### A search among crystals of space group R3m for a given effective electron mass

This search looks among 9 crystals of space group R3m for one with an effective electron mass of 0.08 mₑ, within 0.01 mₑ. Candidates are calculated one by one with TPSS in VASP. These calculations start from structures relaxed with a different method, PBEsol. Earlier calculations report the minimum direct gap for all candidates. The values are collected in the following table.

| candidate | minimum direct gap (eV) |
|---|---|
| Si6Ge | 1.5 |
| Si3Sn2C5 | 1.9 |
| Mg4Te3Se | 2.2 |
| Al3In2P5 | 1.8 |
| InBSbP | 0.7 |
| Mg3Cd2Te2Se3 | 0.8 |
| Pb4Te3Se | 1.0 |
| Cd4Te3Se | 0.6 |
| Cd5Te4Se | 0.6 |

Earlier results for crystals of space group R3m show a trend. Those with a larger minimum direct gap mostly have a larger effective electron mass. We use this to guide the choice.

First, Si3Sn2C5 is calculated. The result is 0.32 mₑ. Since the value is too high, we move to a smaller minimum direct gap. The candidate is Cd4Te3Se (0.6 eV), which gives 0.08 mₑ. The value fits the target within the tolerance. The search ends after two runs.